This memo tracks a search over 10 iodine vacancies. Target defect formation energy: 4.066 eV, within 0.050 eV. Runs use PBEsol in the unnamed plane-wave code, one crystal at a time. From earlier calculations, the outward shift of the neighbours of every candidate is known. It is listed below.

```
candidate,crystal structure,defect,mean outward shift of neighbours (Å)
BaScIO2,Cmcm,"I vacancy, cell of 29 atoms",-0.020
Mg2AsI,P3m1,"I vacancy, −0.75% biaxial strain in the (0001) plane, cell of 35 atoms",-0.630
CuAgI2,P3m1,"I vacancy (next to 1 Ag and 3 Cu), cell of 35 atoms",2.329
LaBi2IO4,P4/mmm,"I vacancy, cell of 31 atoms",0.004
Cs3RbI2Br2,R-3m,"I vacancy, cell of 31 atoms",-0.022
MgCdI4,–,"I vacancy (next to 1 Cd and 2 Mg), sheet, cell of 35 atoms",0.354
MgI2,–,"I vacancy, sheet, cell of 35 atoms",-0.059
Cs4ZrHfI12,R-3m,"I vacancy (next to 1 Zr), cell of 35 atoms",0.383
La2Al2I,P6_3/mmc,"I vacancy, cell of 39 atoms",-0.072
K3I2Cl,C2/m,"I vacancy, +2.4% biaxial strain in the (11-20) plane, cell of 23 atoms",-0.016
```

Earlier results for iodine vacancies show that a larger outward shift of the neighbours mostly goes with a lower defect formation energy. This guides the choice.

Start: the I vacancy in MgCdI4, with a defect formation energy of 2.845 eV. Too low. Next is a crystal with a smaller outward shift of the neighbours: the I vacancy in La2Al2I, at −0.072 Å. It gives 4.048 eV. This crystal fits the target 4.066 eV. The search ends here, after two runs.